Matching a prescribed ionisation energy within films with (010) faces

Which of 10 films with (010) faces has an ionisation energy of 6.08 eV, to within 0.10 eV? The ionisation energy is obtained candidate by candidate from HSE06 calculations in VASP. The geometries used here come from an earlier relaxation with PBE.

Each candidate's band gap has been determined in earlier calculations. The values are as follows.

| candidate | crystal structure | film | band gap (eV) |
|---|---|---|---|
| ZrSiN2O(010) | Cc | 8.6 Å | 3.67 |
| KScBr4(010) | Cmmm | 10.6 Å | 3.90 |
| ScAlGaN3(010) | Imm2 | 6.6 Å | 3.04 |
| GaIn2SbAs2(010) | Imm2 | 13.1 Å | 1.07 |
| Sc2Se3(010) | Pnma | 3.8 Å | 3.15 |
| AlGa2As2N(010) | Imm2 | 3.8 Å | 1.52 |
| HfTiO4(010) | P2_1/m | 5.5 Å | 5.30 |
| Mg4CdO5(010) | Immm | 8.8 Å | 3.50 |
| TiO2(010) | Pbca | 9.3 Å | 4.13 |
| La2YSc3In3N9(010) | – | 7 Å, La at the surface | 2.14 |

Earlier calculations on films with (010) faces indicate that band gap and ionisation energy mostly rise together: a larger band gap usually accompanies a higher ionisation energy. The candidates are chosen accordingly.

1. The first candidate is HfTiO4(010), with an ionisation energy of 8.50 eV.
2. Since the result is too high, Mg4CdO5(010) is chosen next for its smaller band gap (3.50 eV). Its calculation yields 6.01 eV.

This crystal is therefore the one sought, and the search ends.